The question is this. Which of 8 crystals of space group R-3m that contain selenium has a volume per atom of 23.4 Å³, within 0.1 Å³? The volume per atom is calculated for one candidate at a time, with LDA in SIESTA 5.4.2.

We already know the mean atomic mass of all candidates. It is listed below.

| candidate | mean atomic mass (u) |
|---|---|
| Sn2Se3S | 84.4 |
| MgPbSe2 | 97.4 |
| GeSnSe2 | 87.3 |
| Ga2HgSe2 | 99.6 |
| CaPbSe2 | 101.3 |
| Al2HgSe2 | 82.5 |
| SrPbSe2 | 113.2 |
| MgAl2Se4 | 56.3 |

Among crystals of space group R-3m that contain selenium, a higher mean atomic mass mostly goes with a larger volume per atom. We use this to guide the search.

First, GeSnSe2 is calculated. Its volume per atom is 24.1 Å³. This is too high. The next candidate should have a lower mean atomic mass. We take Al2HgSe2, with a mean atomic mass of 82.5 u. It gives 25.9 Å³. The result for Al2HgSe2 moved away from the target, against the rule of thumb. The mean atomic mass is not all that counts. The search continues. Result too high. Moved to a lower mean atomic mass with MgAl2Se4 (56.3 u): 23.4 Å³. With this result the target is met. The search ends here.